The aim is a band gap of 4.792 eV for Mg2SiGeO6 (R3), within 0.030 eV. The biaxial strain in the (0001) plane required is searched for with PBE in CP2K. Prior to these calculations, the structures had been relaxed with LDA. No settings other than 0, +0.5, +1 and +1.5 % were considered in the runs.

The first calculation, at 0 %, results in 4.987 eV. A value that is too high was obtained in the first run, which used the extreme setting. Only one side is therefore left, and +1 % is run next, giving 4.737 eV. The target is enclosed by the runs at 0 % and +1 %. The setting +0.5 %, between them, is therefore tried, giving 4.871 eV. The search ends without a match. Between the adjacent settings +0.5 % and +1 % the target of 4.792 eV is crossed, but both results are outside the tolerance. The nearest is +1 % with 4.737 eV, and interpolation suggests about +0.79 %.

The runs are summarised in the following table, in the order in which they were carried out.

<table>
<tr><th>strain (%)</th><th>band gap (eV)</th></tr>
<tr><td>0</td><td>4.987</td></tr>
<tr><td>1</td><td>4.737</td></tr>
<tr><td>0.5</td><td>4.871</td></tr>
</table>